The aim here is to find the biaxial strain in the (0001) plane at which AlN (wurtzite) has a band gap of 4.172 eV, to within 0.040 eV, using PBE in GPAW. The calculations are limited to a fixed set of settings, namely -2, -1, 0, +1 and +2 %.

Our first run is at 0 % and gives 3.971 eV. The result lies below the target. To learn which way to go, we add a run at +1 %, which gives 3.771 eV.

From a linear estimate based on the last two runs, the target lies at about −1.0 %. Running at −1 %, the nearest available setting, yields 4.174 eV. Since this lies within the tolerance, no further runs are needed.